Search over share of Ta replaced by Ti for a target lattice parameter b of TaC (rock salt)

For TaC (rock salt), the share of Ta replaced by Ti is varied until the lattice parameter b comes to 3.140 Å, within 0.005 Å. The calculations use MACE-MPA-0 in MACE 0.3.16. The choice of setting is restricted to 0, 33.3, 66.7 and 100 %.

The search begins at 0 %, which gives 3.161 Å. Too high at the extreme setting, so the next run moves inward. At 66.7 % the result is 3.106 Å.

The last two results, joined by a straight line, reach the target at about 25 %. At 33.3 %, the nearest available setting, the result is 3.141 Å. This matches the target within tolerance. Three runs in total.